The mean nearest-neighbour distance of KNbO3 (cubic perovskite) is to be brought to 2.1644 Å, with a tolerance of 0.0004 Å, by varying the strain along [111] under uniaxial stress. All values are obtained from r2SCAN calculations in VASP. It is assumed that runs are possible at -1.2, 0, +1.2 and +2.4 % and at no other settings.

First, the calculation is carried out at 0 %. The result is 2.1635 Å.

The next setting is fixed by the observation that stretching a crystal usually moves its atoms apart. As the present value is too low, the run is made at +2.4 %. It gives 2.1659 Å.

If the last two points are joined by a straight line, the target is met at roughly +0.9 %. At +1.2 %, the nearest setting that can be used, the result is 2.1646 Å.

Since this lies within the tolerance, no further run is needed.